Calculations with r2SCAN in VASP are used to find the biaxial strain in the (110) plane at which the mean nearest-neighbour distance of B2AsN (P-4m2) comes to 1.7795 Å, within 0.0009 Å. The choice of setting is confined to -1, -0.5, 0, +0.5 and +1 %, as runs cannot be performed anywhere else.

A first run was made at 0 %, giving 1.7834 Å. It is known that stretching a crystal usually moves its atoms apart. As the current value is too high, −1 % is chosen for the next run, and a value of 1.7746 Å is obtained.

A straight line through the last two runs reaches the target at about −0.44 %. The nearest available setting, −0.5 %, was run next and gave 1.7791 Å. The result lies within the tolerance of the target, and no further runs are made. In total, three runs were required.